For MgH2 (CdCl2 type), the volume per atom depends on the isotropic strain. Runs with PBE+D3(BJ) in the unnamed plane-wave code are used to find where it equals 8.89 Å³, within 0.10 Å³. Calculations can be run only at the settings -5.78, -4.26, -1.33, 0 and +1.7 %.

A first calculation at -5.78 % gives 8.46 Å³. At this stage the value is too low. Because a stretched lattice has more volume per atom, the search moves to -1.33 %. The result is 9.72 Å³. A linear estimate from the last two runs puts the target near -4.3 %. We run at -4.26 %, the closest available setting, and obtain 8.88 Å³. With this result the target is met within the tolerance. In total the search took three runs.